Which of 12 crystals that contain selenium has a band gap of 1.33 eV, within 0.07 eV? The band gap is calculated with r2SCAN+SOC in the unnamed plane-wave code, one candidate at a time.

Previous calculations have established the formation energy of all the candidates, which are summarised in the table below.

```
candidate,formation energy (eV/atom)
ZnHgSe2 (P6_3mc),-0.53
HfZnCu2Se4 (I-4),-0.75
CaCu2SiSeS3 (Cm),-0.97
Cd3SeS2 (Imm2),-0.80
ScAgSe2 (I-42d),-1.15
Sn2SeS3 (R-3m),-0.48
ZnCu2PbSe2S2 (Fmm2),-0.43
HfZnCu2Se4 (I-42m),-0.74
MgPb5Te3Se3 (P3m1),-0.48
ZrZnSeC (P3m1),-0.09
Al3AgAs2Se2 (P-4m2),-0.67
Zn4SeS3 (P3m1),-0.95
```

For crystals that contain selenium, earlier work suggests a general tendency: where the formation energy is higher, the band gap is mostly smaller. The search makes use of this.

Calculated first, ZnHgSe2 has a band gap of 0.17 eV. Since the value is too low, the next candidate should have a lower formation energy. CaCu2SiSeS3, with −0.97 eV/atom, gives 1.83 eV. A linear estimate from the last two results gives a formation energy of about −0.84 eV/atom. Cd3SeS2 is nearest among those left. Its formation energy is −0.80 eV/atom, and it gives 1.26 eV. This crystal fulfils the requirement, and no further candidates need to be examined.